## Lattice parameter a of KGeAsCl2 (P-6m2) as a function of pressure

Target: a lattice parameter a of 4.30 Å ± 0.01 Å for KGeAsCl2 (P-6m2). Parameter varied: pressure. Method: MACE-MPA-0, MACE 0.3.16. The protocol allows calculations at 0, 1.5, 3 and 4.5 GPa and at no intermediate or further settings.

The first run is made at 0 GPa and gives 4.44 Å.

The current result is too high. It is known that pressure usually shortens the lattice parameters, so the search moves to 1.5 GPa, where the value is 4.36 Å.

Drawing a straight line through the two latest results puts the target near 2.6 GPa, so the next run is at 3 GPa. It gives 4.30 Å.

This is within the tolerance, and the search ends.

The table below records every run in the sequence in which it was made.

| pressure (GPa) | a (Å) |
|---|---|
| 0 | 4.44 |
| 1.5 | 4.36 |
| 3 | 4.30 |